**Adjusting biaxial strain in the (11-20) plane to reach a specified in-plane stress in Ti2CO (R-3m)**

For Ti2CO (R-3m), the biaxial strain in the (11-20) plane is varied until the in-plane stress comes to -7.20 GPa, within 1.00 GPa. The calculations use PBE in CP2K. Only the settings -2, -1, +1 and +2 % are available for runs.

The first run, at +1 %, gives 4.43 GPa.
The search moves to -1 %, because the value is too high and more stretching needs more tensile stress. At -1 % the result is -4.76 GPa.
The last two results, joined by a straight line, reach the target at about -1.5 %. At -2 %, the nearest available setting, the result is -9.91 GPa.
The target, -7.20 GPa, lies between the results for -2 % and -1 %, which are adjacent settings. Both miss the tolerance. Closest: -1 % (-4.76 GPa). A straight line between the two points gives about -1.5 %.